Which of 8 point defects in crystals that contain selenium reaches a change in volume per atom of −2.2 %, within 0.1 %? We answer this with optB86b-vdW in VASP, calculating one candidate at a time. The following table lists the distance to the site's neighbours for each candidate, taken from earlier calculations.

| candidate | crystal structure | defect | mean distance to neighbours (Å) |
|---|---|---|---|
| PbSe | rock salt | Ru-doped, cell of 54 atoms | 2.60 |
| BiSeI | Pnma | 25% As | 2.82 |
| Bi2TeSe2 | R-3m | 25% As | 2.84 |
| Hf2TeSe2S | P3m1 | Br-doped, +1.2% biaxial strain in the (0001) plane, cell of 24 atoms | 2.81 |
| TaSe2 | P6_3/mmc | 25% V | 2.52 |
| PdSe2 | Pa-3 | 25% Co | 2.41 |
| WTeSe | P-6m2 | Nb-doped, cell of 24 atoms | 2.78 |
| TiSe | Pnma | 25% Sn | 3.01 |

Among point defects in crystals that contain selenium, a larger distance to the site's neighbours mostly goes with a larger change in volume per atom, according to earlier results. The search uses this to pick candidates.

1. We start with PdSe2 with 25% Co, whose change in volume per atom comes out as −5.3 %.
2. Too low, so we choose TaSe2 with 25% V, whose distance to the site's neighbours is larger at 2.52 Å. Its result is −2.2 %.

With this result inside the tolerance, the search is complete.